Which of 12 crystals that contain aluminium had a volume per atom of 34.7 Å³, within 0.5 Å³? To find out, we calculated the volume per atom of one candidate at a time, using MACE-MPA-0 in MACE.

The table below lists the mean atomic mass of each candidate, which was already known before the search.

| candidate | structure | mean atomic mass (u) |
|---|---|---|
| Al3Ga4SbAs6 | I-4m2 | 66.5 |
| Al5Cu3Ru2 | C2/m | 52.8 |
| TiAlCoRh | P4mm | 59.2 |
| AlIn2TlSb4 | P-4m2 | 118.5 |
| La2MnAlO6 | C2/m | 45.6 |
| Ti2NbAl6 | C222 | 38.9 |
| La2AlRuO6 | I4/m | 50.2 |
| TaCrAlC | P-3m1 | 68.0 |
| Al2GaInN4 | P3m1 | 36.8 |
| MgAl2PbO6 | P4/mmm | 38.1 |
| TiCrAlC | P6_3mc | 34.7 |
| Be2AlGa3O8 | Pm | 27.3 |

Among crystals that contain aluminium, a higher mean atomic mass had mostly gone together with a larger volume per atom in earlier results. This pattern helped us decide which candidate to try.

As the first candidate we took Ti2NbAl6. The result was 16.9 Å³. The result was below the target. We therefore picked AlIn2TlSb4, with a higher mean atomic mass of 118.5 u, and got 34.9 Å³. The value lay within the tolerance, so this crystal was the one, and the search was complete after two runs.